So for NiCu2Se3 (P-6m2), we're looking for the pressure where the maximum atomic spin moment comes out at 0.843 μB, within 0.010 μB. The runs are r2SCAN, done in the unnamed code. We didn't relax the structures in this step. They'd been relaxed with PBE before. The choices are 0, 1.5, 3, 4.5 and 6 GPa. Those are the only settings we can run.

Start with 4.5 GPa. It comes out at 0.686 μB. The value is too low. To see which way it moves, we need a second run. At 1.5 GPa it's 0.790 μB. A linear estimate from the last two runs says about 0.0 GPa. Closest available is 0 GPa. It gives 0.844 μB. That is within the tolerance. We stop here.